The question is at which strain along the line at right angles to a shortest lattice vector under uniaxial stress the ionisation energy of Sn3Se4S2 (single layer) reaches 6.603 eV, within 0.006 eV. I answered it with r2SCAN calculations in VASP 6.6.1. For reference, the setup only allows runs at -2, -1, 0, +1 and +2 %.

The first run, at 0 %, gives 6.568 eV. Too low. With only one point it isn't clear which way to move, so I tried +2 % next and got 6.599 eV. That sits within the tolerance of the target, so no further runs are needed. Total: two runs.